GaIn3Se3S (P3m1): the biaxial strain in the (0001) plane for a given band gap

The task is to find the biaxial strain in the (0001) plane at which GaIn3Se3S (P3m1) has a band gap of 0.92 eV, within 0.04 eV. The calculations use r2SCAN in VASP 6.6.1. The crystal structures used here were relaxed beforehand with PBE+D3(BJ). The available settings are limited to -2.4, -1.2, 0, +1.2 and +2.4 %.

The first run is at -2.4 % and gives 1.35 eV. The first run used a setting at one end of the range. Its value was too high. Only settings on one side remain. The next run uses 0 %. It gives 0.90 eV.

This is within the tolerance of the target. The search ends with two runs in total. An exact value of 0.92 eV would lie at about -0.11 %, by interpolation between the runs.